**Searching over the strain along [1-100] under uniaxial stress for a wanted density in WMoN2 (P-3m1)**

At which strain along [1-100] under uniaxial stress does the density of WMoN2 (P-3m1) reach 12.83 g/cm³, within 0.01 g/cm³? Calculations with PBEsol in VASP should answer this. Keep in mind that runs are restricted to -1.5, 0, +1.5 and +3 %.

The first run, at 0 %, gives 12.92 g/cm³. We are too high at the moment. Since stretching a crystal usually lowers its density, +3 % is the sensible next step. It comes out at 12.73 g/cm³.

A linear estimate from the last two points puts the target near +1.4 %. We run the closest available setting, +1.5 %, and get 12.83 g/cm³. Close enough to the target of 12.83 g/cm³. The search ends after three runs.